This search goes through 15 crystals that contain magnesium, calculating the band gap of each in turn with GLLB-SC in GPAW 26.7.0, until one reaches 4.2 eV within 0.3 eV. Before the calculations, each structure was relaxed with PBE.

Listed below: the known mean atomic mass of all candidates.

| candidate | mean atomic mass (u) |
|---|---|
| NaMgAs (P4/nmm) | 41 |
| MgZn2CdTe4 (Pmm2) | 97 |
| Ba2MgB6O12 (R-3) | 26 |
| Mg3Hg3Se5S (Cm) | 92 |
| MgZnO2 (I-42d) | 30 |
| Mg2GeSnN4 (Pc) | 37 |
| MgZn3Te4 (P-43m) | 91 |
| Mg3CdS4 (P-43m) | 39 |
| MgCdSe2 (P3m1) | 74 |
| Sr2MgWO6 (I4/m) | 48 |
| MgCl2 (rutile) | 32 |
| MgSn2O3 (P2_1/m) | 52 |
| MgSnP2 (I-42d) | 51 |
| MgZn2CdO4 (Pm) | 41 |
| Sr2MgB2O6 (C2/m) | 29 |

For crystals that contain magnesium, a higher mean atomic mass has mostly gone with a smaller band gap in earlier results. The choice is guided by that.

1. For MgZn2CdO4, the first candidate, the band gap is 2.4 eV.
2. Too low. Turning to a lower mean atomic mass, the next candidate is Sr2MgB2O6 (29 u), which gives 8.3 eV.
3. Linear estimate: a mean atomic mass near 37 u. The closest remaining candidate is Mg2GeSnN4 at 37 u, which yields 3.3 eV.
4. That is too low, so a crystal with a lower mean atomic mass is next: MgZnO2, whose mean atomic mass is 30 u. It gives 4.3 eV.

This crystal is the one sought, matching 4.2 eV. The search ends after four runs.